We want to find the biaxial strain in the (001) plane that brings the product of resistivity and mean free path of TiCu (P4/nmm) to 11.4 ×10⁻¹⁶ Ω m², give or take 0.1 ×10⁻¹⁶ Ω m², using PBEsol in VASP 6.6.1. Runs can be done at 0, +1, +2 and +3 %, but not at any setting in between or beyond.

A first calculation at 0 % yields 10.5 ×10⁻¹⁶ Ω m². The value from the first run, taken at one end of the settings, is too low. Settings on one side are all that is left to try. Next comes +1 %, giving 10.8 ×10⁻¹⁶ Ω m². A straight line through the last two runs reaches the target at about +3.0 %. The nearest available setting is +3 %, which gives 11.7 ×10⁻¹⁶ Ω m². Drawing a straight line through the last two points puts the target near +2.3 %, so we run at +2 %, the closest setting available, and get 11.4 ×10⁻¹⁶ Ω m². That meets the target of 11.4 ×10⁻¹⁶ Ω m². The search is complete after four runs.

The runs discussed so far are summarised below in the order they were done.

| strain (%) | resistivity × mean free path (×10⁻¹⁶ Ω m²) |
|---|---|
| 0 | 10.5 |
| 1 | 10.8 |
| 3 | 11.7 |
| 2 | 11.4 |